Which of 13 crystals that contain indium has an estimated Vickers hardness of 3.60 GPa, within 0.08 GPa? We answer this by calculating the estimated Vickers hardness with MACE-MPA-0 in MACE 0.3.16, one candidate after the other. Earlier calculations have already provided the volume per atom of these candidates. They are listed here.

```
candidate    structure  volume per atom (Å³)
In6As5P           P3m1                 29.18
In3AsP2           P3m1                 27.63
In3SbAs2          Imm2                 31.77
AlIn3Sb3As         R3m                 32.76
Al4In3As3P4        R3m                 24.15
Al2InBAs4           Cm                 22.64
In3SbAsP            Pm                 30.64
GaIn3P4          P-43m                 25.20
InB3P4           P-4m2                 14.39
In6As3P2N         P3m1                 26.16
GaInSb2         Pmn2_1                 32.80
GaInAsN             Pc                 19.41
In5As2P2N          R3m                 25.44
```

To choose the next candidate, the workflow relies on earlier results for crystals that contain indium: in these, a larger volume per atom mostly comes with a lower estimated Vickers hardness.

Our first calculation, for AlIn3Sb3As, gives an estimated Vickers hardness of 2.89 GPa.

The result is below the target. We move to a crystal with a smaller volume per atom, In6As5P at 29.18 Å³, and obtain 3.27 GPa.

The linear estimate from the last two results is a volume per atom of about 26.07 Å³. We take In6As3P2N, the nearest candidate left with 26.16 Å³, and obtain 3.40 GPa.

Fitting a straight line to the last two results places the target at a volume per atom of about 21.51 Å³. Al2InBAs4, at 22.64 Å³, is the closest of those left, and its result is 4.26 GPa.

A straight line through the last two results puts the target at a volume per atom of about 25.34 Å³. Of the candidates left, In5As2P2N comes nearest (25.44 Å³), and it gives 3.64 GPa.

Its result is within the tolerance, so the search stops here with this crystal as the answer.